### Identification of a crystal with a given minimum direct gap from among crystals that contain selenium

Among 15 crystals that contain selenium, one is sought whose minimum direct gap equals 0.85 eV within 0.06 eV. The candidates are calculated one after the other with PBEsol in Elk 10.4.9. The table below lists the mean atomic mass of each candidate, which is already known.

\begin{tabular}{lrr}
\hline
candidate & structure & mean atomic mass (u) \\
\hline
Zn2TeSe & P-4m2 & 84.33 \\
Cd3HgSe2S2 & P3m1 & 94.99 \\
Cd2SeS & P3m1 & 83.96 \\
Pb3SeS2 & P-3m1 & 127.45 \\
PbSe & zinc blende & 143.09 \\
MgHgSe2 & P-4m2 & 95.71 \\
MgCdHgSe3 & P3m1 & 95.70 \\
OsSnSe & Pmn2\_1 & 129.30 \\
In2CdSe4 & I-42m & 93.99 \\
Zn6TeSe4S & P3m1 & 72.32 \\
Bi2SeO2 & I4/mmm & 105.79 \\
YHSe & P-6m2 & 56.30 \\
GeSnSeS3 & P1 & 61.08 \\
MgSe & rock salt & 51.64 \\
Zn3SeS2 & P3m1 & 56.54 \\
\hline
\end{tabular}

Among crystals that contain selenium, the minimum direct gap has in earlier results mostly fallen as the mean atomic mass rises, and the search is guided accordingly.

The search begins with Bi2SeO2. Its minimum direct gap is calculated to be 1.45 eV.

To lower the result, the search moves to a higher mean atomic mass: OsSnSe, with 129.30 u, gives 0.87 eV.

The result matches the target of 0.85 eV within the tolerance, so this crystal is the one looked for, found after two runs.